The task: find the biaxial strain in the (001) plane at which the in-plane stress of Ba2LaTaO6 (C2/m) comes to 1.69 GPa, within 0.30 GPa. The runs use PET-MAD-S 1.6 in UPET. We may pick from -2, -1, +1 and +2 %. No other setting can be run.

We start at -2 %. The result is -3.44 GPa.

Here the result is too low. It is known that more stretching needs more tensile stress. Following this, we try +1 %. It yields 1.66 GPa.

That is close enough to 1.69 GPa. The search stops after two runs.